We screen 13 crystals of space group R3m for an effective hole mass of 1.54 mₑ, allowing 0.06 mₑ, with sequential PBEsol calculations in VASP. Earlier calculations give the following values of minimum direct gap for the candidates.

```
candidate   minimum direct gap (eV)
Al6GaN7                       3.218
KSiAsO                        0.545
CdSnSeS                       1.201
Zn5Te4Se                      0.678
BaAlInO4                      2.140
YAlAsP                        1.601
AlB3P2N2                      0.921
Ga4As3P                       0.675
SrZr2PbO6                     3.699
Al4InP5                       1.962
Mg4Te2SeS                     1.486
Mg2Cd2HgS5                    0.872
Si3Ge4                        0.674
```

Earlier results for crystals of space group R3m show that those with a larger minimum direct gap mostly have a larger effective hole mass, and this guides the choice of candidates.

The first candidate is CdSnSeS, whose effective hole mass comes out at 0.47 mₑ. Since the result is too low, the next candidate has a larger minimum direct gap. Al4InP5 (1.962 eV) gives 0.36 mₑ. Al4InP5 departs from the expected trend and moves the value away from the target. Other factors than the minimum direct gap play a role, and the search continues. A larger minimum direct gap should raise the result, so we calculate Al6GaN7, with 3.218 eV, and find 0.72 mₑ. This is too low, so we turn to a crystal with a larger minimum direct gap: SrZr2PbO6, with a minimum direct gap of 3.699 eV, gives 1.51 mₑ. This crystal is therefore the one we look for, and the search ends.